For 16 crystals that contain gallium, the band gap is calculated successively with SCAN in GPAW 26.7.0 until one is found with a value of 0.529 eV, within 0.100 eV. The crystal structures used in these calculations had previously been relaxed with r2SCAN. The table below gives the mean atomic mass, known in advance, for every candidate.

| candidate | structure | mean atomic mass (u) |
|---|---|---|
| Zn2Al3GaO8 | Cm | 29.24 |
| AlGa2BN4 | Pm | 29.16 |
| LiGa2Ge | Heusler | 54.75 |
| ZnGaNO | Pmc2_1 | 41.28 |
| AlGaInSb3 | Cm | 96.13 |
| Al7GaAs8 | P-4m2 | 53.62 |
| LuGa3 | Cu3Au type | 96.03 |
| GaInP2 | R3m | 61.62 |
| ScGaN2 | P3m1 | 35.67 |
| GaP | zinc blende | 50.35 |
| Ga2TeS | R-3m | 74.78 |
| Sc3GaO6 | R3 | 30.06 |
| Ga4SbAsP2 | P-42m | 67.19 |
| Ga3In3As5P | P1 | 79.93 |
| Sc5GaN6 | P4/mmm | 31.55 |
| GaCo | CsCl type | 64.33 |

In crystals that contain gallium, a higher mean atomic mass has usually been associated with a smaller band gap. This observation, limited to crystals that contain gallium, guides the order in which candidates are examined.

The first calculation concerns Ga2TeS and yields a band gap of 0.000 eV. As the result is too low, Ga4SbAsP2 is chosen next, its mean atomic mass of 67.19 u being lower. It produces 0.550 eV. Accordingly, this is the crystal sought, and no further candidates need to be examined.